We search 12 crystals that contain tin for one with a band gap of 0.599 eV, within 0.040 eV, and calculate each candidate in turn with PBE+D3(BJ) in CP2K. The following table gives the mean nearest-neighbour distance of the candidates, taken from earlier calculations.

```
candidate  structure  mean nearest-neighbour distance (Å)
Sn4Se3S5        P3m1                               2.6478
GeSnSe4         P2/m                               2.6415
Sn3SeS5           R3                               2.6146
SnO2            C2/c                               2.0028
ZnCdSn2O6         R3                               2.0819
CdSnAs2        I-42d                               2.6467
CdSnBiP          R3m                               2.6340
ZnSnO2          I4mm                               2.1184
Sn7C           P-43m                               2.5244
Si2GeSnO8         P1                               1.7035
BaSn2PbO6       Pmm2                               2.1994
CuSnPF        P4/mmm                               2.2576
```

For crystals that contain tin, earlier results link a larger mean nearest-neighbour distance to a smaller band gap in most cases, and we pick candidates accordingly.

We begin with ZnCdSn2O6 and obtain a band gap of 0.975 eV.

The result is too high. Next comes BaSn2PbO6, whose mean nearest-neighbour distance is larger at 2.1994 Å, and it yields 0.660 eV.

Fitting a straight line to the last two results gives about 2.2222 Å for the mean nearest-neighbour distance. The closest candidate left is CuSnPF (2.2576 Å), which yields 0.000 eV.

The search ends here without a match. The results so far and the search rule place the wanted crystal at a mean nearest-neighbour distance between 2.1994 Å and 2.2576 Å, but none of the untried candidates falls in that range. The closest result is that of BaSn2PbO6, at 0.660 eV.